### Band gap of crystals of space group Cmc2_1 that contain nitrogen: screening for a target value

A crystal with a band gap of 3.901 eV (tolerance 0.200 eV) is sought among 9 crystals of space group Cmc2_1 that contain nitrogen. Each candidate is calculated in turn, using HSEsol in VASP 6.6.1. Relaxation of the structures had been done with PBEsol in advance. The candidates are listed with their known mean atomic masses:

| candidate | mean atomic mass (u) |
|---|---|
| LiSi2N3 | 17.52 |
| Ge2N2O | 37.85 |
| AlIn2N3 | 49.77 |
| Si2N2O | 20.04 |
| AlB2N3 | 15.10 |
| LiGe2N3 | 32.37 |
| AlGa2N3 | 34.74 |
| Sc2AlN3 | 26.49 |
| Ti2N2O | 27.95 |

For crystals of space group Cmc2_1 that contain nitrogen, a higher mean atomic mass has mostly been found together with a smaller band gap in earlier results. The next candidate was selected on this basis.

LiSi2N3 is calculated first: 6.424 eV.

This is too high, so a crystal with a higher mean atomic mass is taken next: LiGe2N3, with 32.37 u. It gives 4.304 eV.

From a straight line through the latest two points, a mean atomic mass of about 35.19 u is expected. AlGa2N3 (34.74 u) is calculated next: 3.998 eV.

This result meets the target of 3.901 eV, so the crystal sought has been found, after three runs.